RuMoTe2Se2 (P2/m): pressure required for a given volume per atom

At which pressure does the volume per atom of RuMoTe2Se2 (P2/m) come to 21.20 Å³, within 0.08 Å³? This is determined by calculations with PBE in GPAW 26.7.0. The available settings are limited to 0, 1, 2 and 4 GPa, and no runs are possible in between.

Run 1 at 0 GPa: 21.80 Å³. Status: the value is too high. It is known that pressure lowers the volume per atom. Setting 2 GPa lies on the side this indicates, and its result is 21.37 Å³. The last step went the right way but not far enough. The next run, at 4 GPa, gives 20.98 Å³. Outcome: no setting found. The results for the neighbouring settings 2 GPa and 4 GPa enclose the target, 21.20 Å³, but each lies outside the tolerance. Of the two, 2 GPa comes closest with 21.37 Å³, and interpolating linearly gives the target at roughly 2.9 GPa.